Reaching a target mean nearest-neighbour distance in MgAg (CsCl type) by adjusting the pressure

At what pressure does the mean nearest-neighbour distance of MgAg (CsCl type) come to 2.752 Å, within 0.007 Å? Calculations with MACE-MPA-0 in MACE answer this. The available settings are limited to 0, 4, 8 and 12 GPa.

The first calculation is done at 0 GPa. It comes out at 2.886 Å. Our current value is too high, and pressure usually brings the atoms closer together. The search therefore moves to 8 GPa, which gives 2.785 Å. A linear estimate from the last two runs points to about 10.6 GPa. The nearest setting we can use is 12 GPa, and it gives 2.750 Å. This is close enough to the target, and no further runs are needed.